### Search over pressure for a given lattice parameter b of TiSi2 (Fddd)

For TiSi2 (Fddd), the lattice parameter b depends on the pressure. Runs with PBEsol in VASP find the pressure that gives 8.031 Å, within 0.010 Å. Runs are possible only at 0, 4, 8 and 12 GPa.

The search starts at 0 GPa. The result is 8.177 Å. The value so far is too high. Since pressure usually shortens the lattice parameters, the next setting is 4 GPa. It gives 8.098 Å.

A linear estimate from the last two runs gives about 7.4 GPa. The run is made at 8 GPa, the nearest setting. Result: 8.025 Å. This is close enough. The search stops.